Calculations with LDA in the unnamed code are used to track down the shear strain between [010] and [001] at which the effective hole mass of ZnCd2Te2Se (Imm2) comes to 0.129 mₑ, allowing a margin of 0.002 mₑ. Because runs can only be performed at 0, +2.25, +4.5 and +6.75 %, the question comes down to choosing among these settings.

At +2.25 %, the opening run comes out at 0.133 mₑ. Too high, then. With just one result there is no telling which way to turn, so the search tries +6.75 % next and obtains 0.240 mₑ. The step took the value further from the target. Trying the other side, at 0 %, gives 0.128 mₑ. That falls inside the tolerance, which brings the search to a close.

Here is the full set of runs, in the order in which they were performed.

| strain (%) | hole mass (mₑ) |
|---|---|
| 2.25 | 0.133 |
| 6.75 | 0.240 |
| 0 | 0.128 |